**Maximum zone-centre phonon frequency without LO shift among crystals that contain sulfur**

This search looks for a crystal among 12 crystals that contain sulfur whose maximum zone-centre phonon frequency without LO shift comes to 2163.24 cm⁻¹, to within 8.00 cm⁻¹. Each is calculated in turn with rVV10 in the unnamed code.

Earlier calculations supply volume per atom for all candidates, listed below.

| candidate | structure | volume per atom (Å³) |
|---|---|---|
| Bi4Te4SeS | P2/m | 33.4 |
| Au2C2SN2O | Pm | 18.1 |
| BiTeS2 | C2 | 30.6 |
| GeBi3SbS7 | P3m1 | 25.5 |
| Pb4Te2SeS | Pm | 33.3 |
| TaSnSe2S2 | P-3m1 | 23.2 |
| TiWTe2S2 | P-6m2 | 22.5 |
| In2SeS | P6_3mc | 29.1 |
| ZrHf2Se4S2 | Cm | 24.9 |
| Sn2S3 | Pnma | 24.5 |
| GeBiSb3S7 | P3m1 | 24.8 |
| TaSnS4 | P-6m2 | 21.6 |

Earlier results for crystals that contain sulfur show that a larger volume per atom mostly comes with a lower maximum zone-centre phonon frequency without LO shift. This guides the choice of candidate.

1. TaSnSe2S2 is run first and gives 336.72 cm⁻¹.
2. This lies below the target. A crystal with a smaller volume per atom is tried next: Au2C2SN2O, at 18.1 Å³. The result is 2166.29 cm⁻¹.

This crystal is the one the search was looking for.